## Finding the share of Ge replaced by P that gives SiGe4Sn3 (P-43m) a chosen distance to the site's neighbours

This section searches for the share of Ge replaced by P that gives SiGe4Sn3 (P-43m) a distance to the site's neighbours of 2.538 Å, within 0.003 Å, using GFN1-xTB in tblite 0.8.0. Calculations are available only at the following settings: 0, 6.25, 12.5 and 25 %.

The search begins with a run at 25 %, which gives 2.527 Å.

Since the first run already sat at one end of the range and fell short, the search can only continue in one direction. The next run uses 6.25 % and returns 2.537 Å. This meets the target within the tolerance, and the search is complete after two runs.